**Setting the band gap of MoTe2 (single layer) through the share of Te replaced by Se**

The task was to find, by calculation with PBEsol in VASP 6.6.1, the share of Te replaced by Se at which MoTe2 (single layer) has a band gap of 1.20 eV within 0.02 eV. I should say that runs are possible at 0, 16.7, 66.7, 83.3 and 100 % and at nothing in between.

At 16.7 %, the first calculation gave 1.27 eV. This is above the target, but a single run doesn't show which way to move. A second run at 66.7 % gave 1.39 eV. Since the last step took the result further from the target, the next run was at 0 %, in the opposite direction. It gave 1.21 eV. That meets the target within the tolerance, so there was no need to go further. In all, the search used three runs.